Using PET-OMat-S in UPET 0.3.1, I calculate the longitudinal speed of sound of one candidate at a time, looking among 13 crystals of four elements for a value of 5.871 km/s within 0.100 km/s.

The mean atomic mass is already known for each candidate, as listed below.

```
candidate,structure,mean atomic mass (u)
MgZn3Cd3Se7,R3m,79.32
Al6Sb2AsP3,C2,47.77
CoNiPdPt,Pmmm,104.78
Pd4PtRuBi6,R-3,164.64
Fe8Te6SeS,Amm2,82.71
Ti2Ag2SiGe,Pmn2_1,68.70
In6SbAsP4,Pm,84.12
CdPbAsP,Cc,106.38
VInSnC,P3m1,74.12
Ti3WSi2Ge2,Pm,66.11
Y2Ga9InN12,P1,45.34
Zn7HgTe7Se,Pm,101.90
Ba2TaSbO6,P4/mmm,67.34
```

I rely on a trend from earlier results for crystals of four elements: those whose mean atomic mass is higher mostly have a longitudinal speed of sound that is lower.

I start with Zn7HgTe7Se, which gives 3.466 km/s. Below the target, so the next candidate should have a lower mean atomic mass. Al6Sb2AsP3, at 47.77 u, gives 5.920 km/s. This crystal meets the target, which ends the search after two runs.